Using PBEsol in the unnamed code, I looked for the pressure at which the lattice parameter c of Y2InN3 (P-3m1) equals 8.071 Å to within 0.020 Å. I could only run the calculations at 0, 5, 10 and 15 GPa, so the answer has to come from those settings.

At 10 GPa, the result is 7.965 Å. So far the value was too low. It is well established that pressure usually shortens the lattice parameters, so the next setting to try was 0 GPa, and it gave 8.117 Å. By a straight line through the last two points, the target should lie around 3.0 GPa. At 5 GPa, the nearest setting, the result is 8.037 Å. In the end no setting did the job. 0 GPa and 5 GPa are neighbours in the range, and the target of 8.071 Å lies between their results, but neither lands within the tolerance. The closer of the two is 5 GPa, with 8.037 Å. A straight line between them would reach the target at about 2.9 GPa.

The following table collects each of the runs mentioned so far, from first to last.

<table>
<tr><th>pressure (GPa)</th><th>c (Å)</th></tr>
<tr><td>10</td><td>7.965</td></tr>
<tr><td>0</td><td>8.117</td></tr>
<tr><td>5</td><td>8.037</td></tr>
</table>